The task was to find the biaxial strain in the (10-10) plane that brought the density of Mg14AlSb (P-6m2) to 2.35 g/cm³, within 0.01 g/cm³. Calculations were done with PBE in VASP. Runs were possible only at -3.6, -2.4, -1.2 and 0 %.

At −2.4 %, the first result was 2.32 g/cm³. −3.6 % came next and gave 2.35 g/cm³. It was chosen because the value had been too low and stretching a crystal usually lowers its density. The value was within the tolerance, which ended the search.